Which of 12 crystals of space group P-3m1 has a density of 4.646 g/cm³, within 0.200 g/cm³? The density is calculated for one candidate at a time. The calculations use PBE in GPAW 26.7.0. The table lists the mean atomic mass of each candidate. These values are already known.

```
candidate	mean atomic mass (u)
SiGe	50.4
Sn6SeS5	79.3
Al6Co3AgRu2	54.1
HfTi2O6	41.1
Ge2PbTe3	122.5
Zr2P2S	55.3
NiPd2Si6	48.9
Hf2CrN3	75.2
Ti8Al2C3N3	32.2
Ta2Nb4C3	85.5
Hg3TeSe2	147.9
BaCd2P2	84.8
```

Among crystals of space group P-3m1, a higher mean atomic mass mostly goes with a higher density. Earlier results show this. We use it to pick the next candidate. Sn6SeS5 is calculated first. The result is 5.211 g/cm³. The result is above the target. A crystal with a lower mean atomic mass is needed. Hf2CrN3 has a mean atomic mass of 75.2 u, and it gives 11.603 g/cm³. Against the rule of thumb, Hf2CrN3 moved the result away from the target. The mean atomic mass is not the only factor. The search continues. Since the value exceeds the target, Ti8Al2C3N3 comes next, with a lower mean atomic mass of 32.2 u. It gives 4.544 g/cm³. That is close enough to 4.646 g/cm³. So this crystal is the answer. It took three runs.